I want the share of Ta replaced by Nb that brings the density of TaB (rock salt) to 8.708 g/cm³, within 0.300 g/cm³, and I find it through r2SCAN calculations in the unnamed plane-wave code. The available settings are 0, 25, 50, 75 and 100 %. I cannot run the calculation at any other value.

The run at 100 % comes first and gives 7.036 g/cm³.

Run one was made at the extreme setting and fell short of the target. With the remaining settings all on one side, 75 % came next. Its result was 8.567 g/cm³.

The search is complete after two runs, as the result falls within the tolerance.